Among 12 crystals that contain aluminium, the aim is to find a crystal with a formation energy of -2.19 eV/atom, within 0.09 eV/atom. Each candidate is calculated in turn, using RPBE in Quantum ESPRESSO. The following table lists the known mean atomic mass of each candidate.

| candidate | structure | mean atomic mass (u) |
|---|---|---|
| Al3RhRu2 | P-3m1 | 64.3 |
| AlRh | CsCl type | 64.9 |
| Al2InBN4 | P-42m | 29.5 |
| MgAl2O4 | spinel | 20.3 |
| ScAlO3 | R-3c | 24.0 |
| CdAl2O4 | spinel | 32.9 |
| Al3Ni2Rh | P-3m1 | 50.2 |
| AlRu | CsCl type | 64.0 |
| AlGaInSb3 | P3m1 | 96.1 |
| Al2SeO2 | I4/mmm | 33.0 |
| Al2GaInN4 | P-42m | 36.8 |
| Al2CuRh | P4/mmm | 55.1 |

For crystals that contain aluminium, a higher mean atomic mass has mostly been found together with a higher formation energy in earlier results. The search uses this to decide which candidate to calculate next. The first calculation, for Al3RhRu2, yields -0.80 eV/atom. With the last result too high, CdAl2O4 is chosen next for its lower mean atomic mass of 32.9 u. Its calculation gives -2.25 eV/atom. This crystal is therefore the one the search was looking for, and the search ends after two runs.